Objective: find the thickness of a film with (11-20) faces at which the band gap of GaAlAs2 (R3m) reaches 1.669 eV, within 0.040 eV. Method: PBEsol calculations in VASP 6.6.1. Only the settings 4, 8, 12.1 and 16.1 Å can be run.

At 16.1 Å, the first result is 0.847 eV. Result of the first run, made at an extreme setting: too low. This leaves settings on one side only. 8 Å is run next and gives 0.979 eV. The last step went in the right direction but not far enough. The next run is at 4 Å, further on. It gives 1.650 eV. This satisfies the tolerance, so no further runs are needed. Total: three runs.